Which of 9 crystals of three elements has a minimum direct gap of 2.13 eV, within 0.05 eV? To find out, we run vdW-DF-cx calculations in SIESTA, one candidate per run. These calculations start from structures relaxed earlier with another method, namely LDA.

The table gives the mean atomic mass for all the candidates, known beforehand.

| candidate | structure | mean atomic mass (u) |
|---|---|---|
| Ta3VO10 | Pm | 54 |
| LaAgI4 | Pmc2_1 | 126 |
| ZrTiO4 | Cmmm | 34 |
| ScAl5N6 | R3 | 22 |
| ScAlN2 | R3m | 25 |
| Ba3GeO5 | I4/mcm | 63 |
| Al5InN6 | R3 | 28 |
| NaLaI4 | Pmc2_1 | 112 |
| BaTiO3 | Amm2 | 47 |

Because earlier results for crystals of three elements show a higher mean atomic mass mostly paired with a smaller minimum direct gap, the mean atomic mass guides which candidate to try.

First up is Ba3GeO5, at 3.09 eV. The result exceeds the target, and the search turns to a higher mean atomic mass. The choice is NaLaI4, at 112 u, which yields 2.25 eV. A straight line through the last two results puts the target at a mean atomic mass of about 119 u. Of the candidates left, LaAgI4 is nearest, at 126 u, and gives 1.98 eV. So this is where the search ends up after three runs. From the results so far and the rule we used to steer it, the crystal we want should have a mean atomic mass between 112 u and 126 u, with 2.13 eV as the goal. None of the candidates we haven't tried yet falls inside that range. The closest result was for NaLaI4, at 2.25 eV.